Target: a band gap of 2.4 eV, within 0.1 eV, among 10 crystals of space group Pm. Each candidate is calculated in turn with HSE06@PBE in GPAW. Structures were relaxed beforehand with PBEsol, not with the method used here. Listed below is the mean atomic mass of each candidate, known beforehand.

| candidate | mean atomic mass (u) |
|---|---|
| Mg3CdTe2Se2 | 74.81 |
| Al2GaInAsP3 | 50.79 |
| Al2GaInO6 | 33.45 |
| Mg2ZnHgS4 | 55.35 |
| Si2PbN4 | 45.63 |
| Ga5InAs3P3 | 65.09 |
| Al3Ga2InP6 | 43.42 |
| Al5Ga3In2N10 | 35.69 |
| TaNb3O10 | 44.26 |
| AlGa7Sb3As5 | 78.43 |

The choice was guided by earlier results for crystals of space group Pm: where the mean atomic mass is higher, the band gap is mostly smaller. Mg3CdTe2Se2 is calculated first. Its band gap comes out as 2.0 eV. Since the last value falls short of the target, a candidate with a lower mean atomic mass is chosen. Ga5InAs3P3 (65.09 u) gives 1.6 eV. Contrary to the rule of thumb, the value for Ga5InAs3P3 lies further from the target. Evidently more than the mean atomic mass matters. The search proceeds. To bring the result up, Mg2ZnHgS4 is calculated next, with a lower mean atomic mass of 55.35 u. It gives 2.4 eV. This crystal matches the target, so the search is stopped. Total: three runs.